At which pressure does the Fermi velocity of Zn (hcp) reach 14.52 ×10⁵ m/s, within 0.02 ×10⁵ m/s? We answer this with PBEsol calculations in FLEUR MaX-R8.1. Only the settings 0, 2, 4, 6 and 8 GPa are available for runs.

The search begins at 0 GPa, with a result of 14.35 ×10⁵ m/s.

4 GPa is tried next and gives 14.63 ×10⁵ m/s. It was the only direction left, because the first run used an extreme setting and its value was too low.

From a linear estimate the target lies at about 2.4 GPa. Running at the nearest setting, 2 GPa, yields 14.51 ×10⁵ m/s.

This is within the tolerance, so the search ends.